Search over strain along [111] under uniaxial stress for a set mean nearest-neighbour distance in LuBi (rock salt)

Calculations with WC, run in SIESTA, are used to find the strain along [111] under uniaxial stress at which LuBi (rock salt) has a mean nearest-neighbour distance of 3.073 Å to within 0.001 Å. Only the following settings can be calculated: -0.8, 0, +0.8 and +1.6 %.

Starting at 0 % gives 3.070 Å. So far the value is too low. It is known that stretching a crystal usually moves its atoms apart. Accordingly, +0.8 % is tried next and gives 3.073 Å. That meets the target of 3.073 Å within the tolerance, and the search stops after two runs.